The question here is which pressure brings the maximum zone-centre phonon frequency without LO shift of AlCuTe2 (P3m1) to 392.0 cm⁻¹, within 1.0 cm⁻¹. We answer it with LDA calculations in SIESTA. Results can be obtained for 0, 2, 4 and 6 GPa and nothing in between.

To begin with, a run at 0 GPa gives 371.5 cm⁻¹. The opening run sat at one end of the range of settings, and its value was too low. With only one direction left to explore, we move to 2 GPa, which produces 381.3 cm⁻¹. A straight line through the last two runs reaches the target at about 4.2 GPa. The nearest available setting is 4 GPa, which gives 388.1 cm⁻¹. The last two runs, joined by a straight line, reach the target at roughly 5.1 GPa. So the next run is at 6 GPa, the nearest setting available, giving 392.2 cm⁻¹. This is close enough to the target of 392.0 cm⁻¹, and the search stops.